# Tuning the density of Cu2Pt (C2/m) by biaxial strain in the (001) plane

Target: a density of 12.92 g/cm³ for Cu2Pt (C2/m), within 0.02 g/cm³. Setting: biaxial strain in the (001) plane. Method: PBE in VASP. Calculations are available only at 0, +1, +2 and +3 %.

The search begins at 0 %, with a result of 13.37 g/cm³.
The value so far is too high. Since stretching a crystal usually lowers its density, the next run uses +2 %. It gives 13.08 g/cm³.
A linear estimate from the last two runs gives about +3.1 %. We run at +3 %, the closest setting, and obtain 12.93 g/cm³.
This is within the tolerance of the target, so the search stops.